# Selecting from crystals that contain titanium by formation energy

For 8 crystals that contain titanium, SCAN calculations in GPAW 26.7.0 determine the formation energy one crystal at a time until one matches −1.64 eV/atom within 0.06 eV/atom. Earlier calculations supply these values of the volume per atom for the candidates:

| candidate | volume per atom (Å³) |
|---|---|
| TiN (rock salt) | 9.491 |
| TiN (zinc blende) | 11.967 |
| TiNiGe (half-Heusler) | 14.578 |
| TiC (rock salt) | 10.115 |
| TiRu (CsCl type) | 14.334 |
| TiNiSi (half-Heusler) | 14.087 |
| TiAl4Cu (I4/mmm) | 18.365 |
| TiTaW2 (Pmmm) | 16.065 |

For crystals that contain titanium, earlier results link a larger volume per atom to a higher formation energy in most cases, and the choice of the next candidate follows this trend. The search begins with TiAl4Cu, which gives −0.05 eV/atom. To bring the value down, the next candidate is TiN (zinc blende), with a smaller volume per atom of 11.967 Å³. It gives −1.64 eV/atom. With this result inside the tolerance, the search is complete.